## A target minimum direct gap among crystals that contain selenium

This search covers 12 crystals that contain selenium. The goal is a minimum direct gap of 2.2 eV, within 0.1 eV. Each candidate is calculated in turn with HSE06 in VASP. The input structures had been relaxed with r2SCAN.

The mean atomic masses of all candidates are known in advance. They are shown below.

| candidate | structure | mean atomic mass (u) |
|---|---|---|
| MgZn3Te2Se2 | P3m1 | 79.20 |
| MgPb2Se2S | P3m1 | 104.78 |
| Ge5SnTeSe5 | P3m1 | 83.69 |
| Mg2Zn2CdSe5 | I-4m2 | 68.66 |
| Rb2Pd3Se4 | Fddd | 89.56 |
| BiPSe4 | Cmcm | 92.64 |
| ZnCd2SeS2 | Imm2 | 72.22 |
| Pb4Se3S | P-6m2 | 137.22 |
| Cd4Te2SeS | P3m1 | 101.98 |
| PbSe2 | I4/mcm | 121.71 |
| BeCdSeS | Pmm2 | 58.11 |
| SnPb2Se3 | P-3m1 | 128.34 |

Among crystals that contain selenium, a higher mean atomic mass usually goes with a smaller minimum direct gap. The search uses this to pick the next candidate.

The first candidate is Cd4Te2SeS. Its minimum direct gap comes out as 1.0 eV. The value falls short of the target. The search moves to a lower mean atomic mass. BeCdSeS has 58.11 u and gives 2.5 eV. A linear estimate from the last two results points to a mean atomic mass near 66.88 u. The closest remaining candidate is Mg2Zn2CdSe5 (68.66 u). Its result is 2.5 eV. This is too high. So a crystal with a higher mean atomic mass is next: MgZn3Te2Se2, with 79.20 u. It gives 1.4 eV. From a straight line through the last two results, the mean atomic mass should be about 71.53 u. ZnCd2SeS2, with 72.22 u, is the nearest one left. It gives 2.2 eV. The result is within the tolerance of the target. This crystal is the answer, found after five runs.